Adjusting biaxial strain in the (001) plane to reach a target strain normal to the plane in ZnCd2WN4 (Pc)

The question is: what biaxial strain in the (001) plane brings the strain normal to the plane of ZnCd2WN4 (Pc) to -1.659 %, to within 0.200 %? The calculations use r2SCAN in VASP. The available settings are -1.5, -0.75, +0.75 and +1.5 %. Values between them cannot be run.

The first run, at -1.5 %, gives 1.653 %.

At this point the result is too high. It is known that a crystal that is stretched in a plane usually gets thinner across it. Applying this, the next setting is -0.75 %, and the run gives 0.805 %.

The linear estimate from the last two runs is about +1.43 %. At +1.5 %, the nearest available setting, the result is -1.547 %.

This lies within the tolerance around the target, and the search is complete after three runs.